I search for the biaxial strain in its plane that brings the band gap of Pd2TeSeS2 (single layer) to 1.237 eV ± 0.030 eV, calculating with PBEsol in Quantum ESPRESSO. Structures had been relaxed with PBE prior to these runs. Available settings: -1, 0, +1 and +2 %. Calculations at other settings are not possible.

I start at 0 % and obtain 1.157 eV. That is too low, and one run does not show which way to go, so I try +2 %. It gives 0.902 eV. From a straight line through the last two points, the target lies at roughly -0.6 %. I use -1 % and get 1.285 eV. I found no setting that works. The target of 1.237 eV lies between the results for -1 % and 0 %, which are neighbours in the list, yet both miss the tolerance. Closest: -1 %, with 1.285 eV. Linear interpolation puts the target near -0.6 %.